The task is to find, among 11 crystals that contain oxygen, one with a bulk modulus of 154.78 GPa, give or take 4.00 GPa. Candidates are calculated one by one with MACE-MPA-0 in MACE 0.3.16. Previous calculations supply the formation energy of all the candidates, gathered in the table below.

| candidate | formation energy (eV/atom) |
|---|---|
| LuScGa2O6 (P-3m1) | -2.8877 |
| LaTaSn2O6 (C2/m) | -2.4642 |
| Zn2GeO3 (C2) | -1.3748 |
| Sr2ZrHfO6 (P2_1/c) | -3.4810 |
| Ba2TiNbO6 (Fm-3m) | -3.0882 |
| Sr2TiGeO6 (Fm-3m) | -2.8586 |
| Ce2AlRuO6 (P4/mmm) | -2.6626 |
| Ba4SrO5 (I4/m) | -2.6321 |
| Bi4SbIO4 (C2/m) | -0.9597 |
| Zn6GeO7 (C2/m) | -1.3079 |
| Mg2Zn9SnO12 (P31m) | -1.6974 |

Previous results for crystals that contain oxygen suggest a useful rule: where the formation energy is higher, the bulk modulus is mostly lower. The search makes use of this.

First up is Mg2Zn9SnO12: its bulk modulus comes out at 112.82 GPa.

Since the value is below the target, a crystal with a lower formation energy comes next. Ba4SrO5, whose formation energy is -2.6321 eV/atom, yields 65.93 GPa.

Contrary to the rule of thumb, Ba4SrO5 takes us further from the target, a reminder that the formation energy is not the whole story. We carry on. Since the value is below the target, a crystal with a lower formation energy comes next. Sr2ZrHfO6, whose formation energy is -3.4810 eV/atom, yields 152.30 GPa.

This is the crystal being sought, so the search ends here.